This search finds the biaxial strain in the plane normal to [001] that gives InP (zinc blende) a volume per atom of 25.1 Å³, within 0.1 Å³. Each run is an LDA calculation in the unnamed code. Calculations are available only at -2, -1.5, 0 and +2 %.

A first calculation at 0 % returns 24.7 Å³. It is known that stretching a crystal usually gives it more volume. The value so far is too low, so the search continues with +2 %, which yields 25.1 Å³. That result meets the target of 25.1 Å³ within the tolerance. The search stops after two runs.